**Finding the pressure that gives HfTaNb2N4 (P2/m) the wanted lattice parameter a**

I wanted to find the pressure at which HfTaNb2N4 (P2/m) had a lattice parameter a of 5.375 Å, to within 0.003 Å, and ran PBEsol calculations in SIESTA to find it. I was limited to runs at 0, 2.5, 5 and 10 GPa, so no intermediate settings were tried.

At 10 GPa, the first result was 5.352 Å. Since pressure usually shortens the lattice parameters and the current value was too low, the next run went to 5 GPa. That run gave 5.376 Å. The result was within the tolerance, which ended the search after two runs. By interpolation between the runs, the value of exactly 5.375 Å corresponded to roughly 5.21 GPa.